Looking through crystals of space group I-4 for the right longitudinal speed of sound

We have 12 crystals of space group I-4 and want one whose longitudinal speed of sound is 3.36 km/s, give or take 0.10 km/s. The longitudinal speed of sound is calculated with r2SCAN in the unnamed plane-wave code, one candidate at a time.

For guidance we have the mean atomic mass of all candidates, as follows:

| candidate | mean atomic mass (u) |
|---|---|
| ZrHfGe2O8 | 45.25 |
| Zn2SiSnP4 | 50.18 |
| GaAg2BTe4 | 100.83 |
| ZnIn2Se4 | 87.27 |
| BaCaW2O8 | 56.09 |
| AlPO4 | 20.33 |
| GaInAg2Te4 | 113.84 |
| ZnAlInSe4 | 74.72 |
| GaInAg2S4 | 66.07 |
| GaInAg2Se4 | 89.52 |
| Ga2CdO4 | 45.12 |
| Ga5AsP4 | 54.74 |

Among crystals of space group I-4, a higher mean atomic mass has mostly gone with a lower longitudinal speed of sound in earlier results, so that is our guide here.

First up is BaCaW2O8, with a longitudinal speed of sound of 4.18 km/s. That is too high, so we moved to a crystal with a higher mean atomic mass: ZnAlInSe4, at 74.72 u. It gives 3.82 km/s. The straight line through the last two results reaches the target at a mean atomic mass of about 98.53 u, so GaAg2BTe4, with 100.83 u, is next. It comes out at 3.63 km/s. The value is too high, so we went for GaInAg2Te4, which has a higher mean atomic mass of 113.84 u. It gives 3.33 km/s. So this is the crystal we were looking for, and the search ends after four runs.